### Setting biaxial strain in the (11-20) plane so that SiC (P3m1) has the wanted density

Which biaxial strain in the (11-20) plane gives SiC (P3m1) a density of 3.143 g/cm³, within 0.006 g/cm³? Each run is an r2SCAN calculation in VASP 6.6.1. Calculations can be done at 0, +0.75, +1.5 and +2.25 % only.

Initial setting 0 % gives 3.225 g/cm³. The value so far is too high. Since stretching a crystal usually lowers its density, the next setting is +1.5 %, which gives 3.143 g/cm³. That lies close enough to the target of 3.143 g/cm³, and the search stops here after two runs.